Finding the strain along [001] under uniaxial stress at which Ga2CdS4 (spinel) reaches a given transverse strain

To find the strain along [001] under uniaxial stress that gives Ga2CdS4 (spinel) a transverse strain of 0.817 % within 0.100 %, I ran PBEsol calculations in GPAW 26.7.0. The available settings for runs are -2.4, -1.2, +1.2 and +2.4 %, and no others.

Run one, at -2.4 %: 1.050 %.

The value so far is too high. Since a crystal that is stretched in one direction usually shrinks across it, the next run was -1.2 %, which gave 0.522 %. The search ends without a setting inside the tolerance. -2.4 % and -1.2 % are neighbours, and 0.817 % falls between their results, yet both miss it. -2.4 % comes closest with 1.050 %. Interpolating linearly between the two gives about -1.9 % for 0.817 %.